The task is to find the share of Nb replaced by Ti at which ZrNbN2 (P4/mmm) has a volume per atom of 11.16 Å³, within 0.03 Å³. For this, calculations are made with r2SCAN in the unnamed code. It should be kept in mind that runs are possible at 0, 33.3, 66.7 and 100 % and at no other settings.

The first run is made at 0 %, and a value of 11.38 Å³ is obtained. The first run was made at an end of the range, and the value obtained was too high. Only the settings on one side therefore remain, so 33.3 % is tried next. It gives 11.22 Å³.

The target has not yet been reached, although the last step went the right way. A run further on, at 66.7 %, gives 11.07 Å³. The search ends here without success. Between 33.3 % and 66.7 % there is no further setting, and the target of 11.16 Å³ is passed somewhere between their results, yet both lie outside the tolerance. 33.3 % gives the nearest value, 11.22 Å³. Interpolating linearly, about 47 % would be needed.

All runs described above are listed in the table below, in the order in which they were made.

| share replaced (%) | volume per atom (Å³) |
|---|---|
| 0 | 11.38 |
| 33.3 | 11.22 |
| 66.7 | 11.07 |